Picking out one of the crystals that contain nitrogen by its band gap

We have 15 crystals that contain nitrogen and want one whose band gap is 1.60 eV, plus or minus 0.10 eV. One candidate at a time, we calculate it with PBEsol in FLEUR. We took the structures as relaxed with PBE and then ran the calculations on them. We start with the mean atomic mass, which is known for all of them.

```
candidate  structure  mean atomic mass (u)
AlGaInN3        P3m1                 42.26
ZrHfTiN3        P3m1                 59.93
GaIn2N3        P-3m1                 56.90
Zr2CN         P4/mmm                 52.12
YAl3N4          Cmmm                 28.23
VCdN2           R-3m                 47.84
ScAlN2          P3m1                 24.99
TaWN2           Imm2                 98.20
MnMoN2         P-6m2                 44.73
YSc4Al2N7       C2/m                 30.05
Al3BN4         P-43m                 18.47
Si5GeN8         R-3m                 23.22
TlCo3N         Pm-3m                 79.04
AlGaInN3        Pmm2                 42.26
ScHf4N5         I4/m                 82.90
```

The choice is guided by earlier results for crystals that contain nitrogen, in which a higher mean atomic mass mostly came with a smaller band gap.

1. So we try ZrHfTiN3 first, and the band gap is 0.00 eV.
2. Too low. We go to a lower mean atomic mass and take YAl3N4, whose mean atomic mass is 28.23 u. That gives 1.64 eV.

So this crystal is the match, and the search ends after two runs.